For GaAlN2 (R3m), the aim is a band gap of 4.29 eV, within 0.01 eV. The pressure is varied, and each setting is calculated with G0W0@PBEsol in VASP. The crystal structures were relaxed beforehand with PBEsol. No settings other than 0, 1.5, 3 and 4.5 GPa can be run.

The first setting tried is 0 GPa. It gives 4.11 eV. The first run used an extreme setting, and its value was too low. Only settings on one side therefore remain. The next run uses 1.5 GPa. It gives 4.17 eV. Fitting a straight line through the last two runs suggests about 4.5 GPa. At 4.5 GPa, the nearest available setting, the value is 4.30 eV. This lies within the tolerance of the target, and the search ends.